How to find the biaxial strain in the (001) plane that gives Cu2ZnSnS4 (I-4) a wanted minimum direct gap

Here we search for the biaxial strain in the (001) plane that gives Cu2ZnSnS4 (I-4) a minimum direct gap of 0.23 eV, with a tolerance of 0.01 eV, by running PBE+D3(BJ) calculations in SIESTA. Runs are available at -1, 0, +1 and +2 % and at no other settings.

The first run, at 0 %, gives 0.25 eV. The value is above the target, but a single run does not show the direction. A second run at +2 % gives 0.15 eV. One result at 0 % is on one side of the target and one at +2 % on the other, so we try +1 % in between and get 0.20 eV. None of the available settings gives a result within the tolerance. The target of 0.23 eV falls between the results for 0 % and +1 %, which are neighbours. The closest is 0 %, with 0.25 eV. Linear interpolation between the two results suggests the target would be met at about +0.4 %.

For reference, here are all the runs from this section, in the order they were carried out.

| strain (%) | minimum direct gap (eV) |
|---|---|
| 0 | 0.25 |
| 2 | 0.15 |
| 1 | 0.20 |